At which share of Si replaced by Ge does the lattice parameter a of Co3NiSi8 (Cmmm) reach 7.611 Å, within 0.003 Å? We answer this with SevenNet-l3i5 calculations in SevenNet. The calculations cover only the settings 0, 3.12, 6.25 and 12.5 %.

We start the search at 12.5 %, which gives 7.653 Å.
An extreme setting starts the search, and its result exceeds the target. This leaves candidates on one side only. Among them, 6.25 % comes next and gives 7.624 Å.
A straight line through the last two runs reaches the target at about 3.4 %. The nearest available setting is 3.12 %, and it gives 7.612 Å.
With this value inside the tolerance, the search stops. It takes three runs in all.